Which of 10 crystals that contain titanium has a longitudinal speed of sound of 6.277 km/s, within 0.100 km/s? The longitudinal speed of sound is calculated with r2SCAN in VASP 6.6.1, one candidate at a time.

Values of the volume per atom for all candidates, known from earlier calculations, are given here.

| candidate | volume per atom (Å³) |
|---|---|
| Hf3TiN4 (Pm-3m) | 11.1 |
| BaTiO3 (cubic perovskite) | 12.8 |
| TiRu2Sn (Heusler) | 15.3 |
| TiGeO4 (F-43m) | 22.9 |
| TiTaSi4 (F222) | 14.2 |
| BaTiF6 (R-3m) | 14.3 |
| TiInFeCo (F-43m) | 13.6 |
| Ti3GaN4 (Pm-3m) | 9.6 |
| Ti3TaC4 (Pm-3m) | 10.4 |
| TiVN2 (P4/mmm) | 9.1 |

For crystals that contain titanium, previous results suggest a simple guide: where the volume per atom is larger, the longitudinal speed of sound is mostly lower. The candidates are picked with this in mind.

1. The search starts with TiTaSi4, which gives 7.227 km/s.
2. Because this is too high, we try TiRu2Sn, which has a larger volume per atom (15.3 Å³), and obtain 6.234 km/s.

This crystal is the one that was looked for, so the search ends here.